For SrLi4TeC (R3m), we seek the pressure at which the density comes to 3.691 g/cm³ within 0.040 g/cm³, using rSCAN calculations in GPAW 26.7.0. Calculations are available only at 0, 3, 6 and 9 GPa, so the answer must be chosen from these settings.

At 0 GPa, the starting point, the result is 3.332 g/cm³. The value so far is too low. Since pressure raises the density, the next run uses 6 GPa, which gives 3.832 g/cm³.

A linear estimate from the last two results puts the target at about 4.3 GPa, so the run is made at 3 GPa, the closest setting available, and gives 3.607 g/cm³. The search ends without a match. Neighbouring settings 3 GPa and 6 GPa give results on either side of 3.691 g/cm³, neither within the tolerance. Of the two, 3 GPa comes closest with 3.607 g/cm³. Interpolating linearly between them gives about 4.1 GPa for the target.